We're looking among 10 crystals that contain sulfur for one with a minimum direct gap of 1.9 eV, give or take 0.1 eV. Each candidate is calculated with LDA in CP2K, one after the other. Before these calculations, the crystal structures had already been relaxed with r2SCAN.

We start with the mean atomic mass, which is known for all of them.

| candidate | structure | mean atomic mass (u) |
|---|---|---|
| Zn6TeS5 | C2 | 57 |
| Zn5SeS4 | Imm2 | 53 |
| MgS2 | R-3m | 29 |
| Na3SbS4 | I-43m | 40 |
| Mg4TeSeS2 | P3m1 | 46 |
| CdSbS2Br | C2/m | 76 |
| CuSbS2 | Pnma | 62 |
| CdS | P3m1 | 72 |
| Na4ZnCdS4 | I222 | 40 |
| Cd5SeS4 | R3m | 77 |

Among crystals that contain sulfur, a higher mean atomic mass has mostly gone with a smaller minimum direct gap in earlier results, so we can use the mean atomic mass as a guide.

Let's begin with Mg4TeSeS2. Its minimum direct gap is 1.1 eV.

Since that's too low, we look for a lower mean atomic mass. For Na3SbS4 the mean atomic mass is 40 u, and the result is 1.8 eV.

The result for Na3SbS4 is 1.8 eV, which meets the target after two runs altogether.